We search 11 crystals of space group I-4m2 for one with a band gap of 1.444 eV within 0.040 eV, calculating band gap with PBEsol+D3(BJ) in SIESTA 5.4.2 for one candidate at a time. The candidates and their known mean atomic mass:

<table>
<tr><th>candidate</th><th>mean atomic mass (u)</th></tr>
<tr><td>Zn5SeS4</td><td>53</td></tr>
<tr><td>Zn2HgTe2Se</td><td>111</td></tr>
<tr><td>AlGa2As2P</td><td>58</td></tr>
<tr><td>Al3Ga2As5</td><td>60</td></tr>
<tr><td>Al4GaAs3P2</td><td>46</td></tr>
<tr><td>AlGa2SbAs2</td><td>73</td></tr>
<tr><td>Al3Ga2P5</td><td>38</td></tr>
<tr><td>Mg2HgTe2Se</td><td>97</td></tr>
<tr><td>Cd4HgSe5</td><td>105</td></tr>
<tr><td>Al3Ga2Sb5</td><td>83</td></tr>
<tr><td>In3Sb2As</td><td>110</td></tr>
</table>

For crystals of space group I-4m2, a smaller band gap is mostly found together with a higher mean atomic mass, according to earlier results. Candidates are chosen accordingly.

The first candidate, Al3Ga2As5, gives a band gap of 1.264 eV. The last value lies below the target. Moving to a lower mean atomic mass, Zn5SeS4 (53 u) is calculated, and 2.135 eV is obtained. Linear estimate: mean atomic mass of about 59 u. Among the remaining candidates, AlGa2As2P (58 u) is nearest and yields 1.450 eV. The crystal therefore matches the target of 1.444 eV within tolerance, after three runs.